Let's find which of 11 crystals of space group Pmmm reaches a mean nearest-neighbour distance of 2.15 Å, within 0.03 Å. The mean nearest-neighbour distance of each candidate comes from PBEsol in Quantum ESPRESSO, one at a time. What we already know for every candidate is the mean atomic mass, listed here.

```
candidate	mean atomic mass (u)
LiLaGeP2	56
HfAlB4	41
Ti3NbSi2Ge2	55
Nb4CO3	54
BaSrZrTiO6	46
TiPdSi2	53
MnFeCoPt	91
HfTi2CrN4	48
Ti2SiSnO8	31
TiVC2	31
TaNb3O8	49
```

We can lean on what is known for crystals of space group Pmmm. There, those with a higher mean atomic mass have mostly shown a larger mean nearest-neighbour distance, and this guides the choice. For the first run we take HfAlB4 and get 1.97 Å. The result is below the target, so we pick a crystal with a higher mean atomic mass, namely TiPdSi2 at 53 u, and get 2.64 Å. Using a straight line through the two latest results, we'd want a mean atomic mass of about 44 u. Among those left, BaSrZrTiO6 is nearest at 46 u, and its result is 2.16 Å. With 2.16 Å, BaSrZrTiO6 is within the tolerance, and we can stop after three runs.